This section searches 15 crystals that contain potassium for a volume per atom of 43.5 Å³, with a tolerance of 1.0 Å³. The volume per atom is calculated for each candidate in turn, with PET-MAD-S 1.6 in UPET.

The mean atomic mass of each candidate is already known and is listed below:

| candidate | mean atomic mass (u) |
|---|---|
| K2WCl6 (Fm-3m) | 52.7 |
| KSc2AgTe4 (P2/m) | 93.4 |
| K2Li3TlI3Br3 (Cm) | 77.0 |
| K3Bi (P6_3/mmc) | 81.6 |
| KI (CsCl type) | 83.0 |
| CsKCa2As2 (Pmmm) | 67.0 |
| K3Sb (Fm-3m) | 59.8 |
| K2ClF (Pma2) | 33.2 |
| KB6 (Pm-3m) | 14.9 |
| RbK3Cl2F2 (Pm) | 39.0 |
| CsKHfF6 (P3m1) | 51.6 |
| Rb2KBi (F-43m) | 104.8 |
| RbK2BiF6 (Fm-3m) | 48.7 |
| KNaGa3 (I4/mmm) | 54.3 |
| KSrN (P4_2/mmc) | 46.9 |

The choice is guided by a trend seen in earlier results for crystals that contain potassium: those with a higher mean atomic mass mostly show a larger volume per atom. First, KI is calculated. Its volume per atom is 39.3 Å³. The result is below the target. The next candidate, KSc2AgTe4, has a higher mean atomic mass of 93.4 u and gives 29.8 Å³. This step, to KSc2AgTe4, went against the rule of thumb and away from the target. The mean atomic mass is therefore not everything, and the search continues. To bring the value up, a crystal with a higher mean atomic mass is chosen: Rb2KBi, at 104.8 u. It gives 42.8 Å³. This crystal is the one that was looked for, so the search ends after three runs.